The question is which of 13 crystals that contain magnesium reaches a formation energy of −2.964 eV/atom, with a tolerance of 0.100 eV/atom. Candidates are calculated individually with r2SCAN in VASP 6.6.1.

The following values of the mean nearest-neighbour distance come from earlier calculations on the candidates.

```json
[
  {"candidate": "MgHf4ZnO10", "structure": "Amm2", "mean nearest-neighbour distance (Å)": 2.0069},
  {"candidate": "Mg2Cu", "structure": "Fddd", "mean nearest-neighbour distance (Å)": 2.6593},
  {"candidate": "MgSnO2", "structure": "P4/nmm", "mean nearest-neighbour distance (Å)": 2.0482},
  {"candidate": "Mg2TeSe", "structure": "I-42d", "mean nearest-neighbour distance (Å)": 2.6370},
  {"candidate": "Mg2AlTl", "structure": "F-43m", "mean nearest-neighbour distance (Å)": 3.0680},
  {"candidate": "Mg6AgSb", "structure": "Amm2", "mean nearest-neighbour distance (Å)": 2.9308},
  {"candidate": "MgHgSe2", "structure": "P6_3mc", "mean nearest-neighbour distance (Å)": 2.6063},
  {"candidate": "MgSc4ZnO8", "structure": "F-43m", "mean nearest-neighbour distance (Å)": 2.0506},
  {"candidate": "Mg3HgTe2S2", "structure": "P3m1", "mean nearest-neighbour distance (Å)": 2.5753},
  {"candidate": "Mg4As2Te", "structure": "P-6m2", "mean nearest-neighbour distance (Å)": 2.5775},
  {"candidate": "Mg6Te5Se", "structure": "Cmmm", "mean nearest-neighbour distance (Å)": 2.8692},
  {"candidate": "Ca2Mg4Bi3Sb", "structure": "P3m1", "mean nearest-neighbour distance (Å)": 2.9790},
  {"candidate": "Mg2ZnCd3Se6", "structure": "P2/m", "mean nearest-neighbour distance (Å)": 2.6476}
]
```

For crystals that contain magnesium, earlier results link a larger mean nearest-neighbour distance with a higher formation energy in most cases. Candidates are picked on that basis.

For the first candidate, MgHgSe2, the formation energy comes out as −0.840 eV/atom. Above target. Next is MgHf4ZnO10, chosen for its smaller mean nearest-neighbour distance (2.0069 Å), with the result −3.475 eV/atom. On a linear estimate, the target corresponds to a mean nearest-neighbour distance of about 2.1231 Å. Among the candidates not yet tried, MgSc4ZnO8 is closest with 2.0506 Å. Its result is −3.409 eV/atom. Below target. Next is Mg3HgTe2S2, chosen for its larger mean nearest-neighbour distance (2.5753 Å), with the result −1.024 eV/atom. No remaining candidate has a mean nearest-neighbour distance between 2.0506 Å and 2.5753 Å, which is where the results and the search rule place the wanted crystal. The search therefore ends without a match after four runs. Of the crystals computed, MgSc4ZnO8 came closest, with −3.409 eV/atom.